The goal is to find the biaxial strain in the (001) plane that gives Ta2AlGa (Pmmm) a mean nearest-neighbour distance of 2.766 Å, within 0.003 Å. Calculations with PBEsol in GPAW are used for this. The calculations can only be done at -2.25, -1.5, -0.75 and 0 %.

At 0 %, the first run gives 2.799 Å. So far the result is too high. Since stretching a crystal usually moves its atoms apart, the next setting should be -0.75 %. The run with -0.75 % gives 2.788 Å. The last two runs define a straight line. This line reaches the target at roughly -2.25 %. The run at the nearest setting, -2.25 %, gives 2.746 Å. A straight line through the last two runs reaches the target at about -1.54 %. The nearest available setting is -1.5 %. It gives 2.767 Å. This value is close enough to 2.766 Å. No further runs are needed.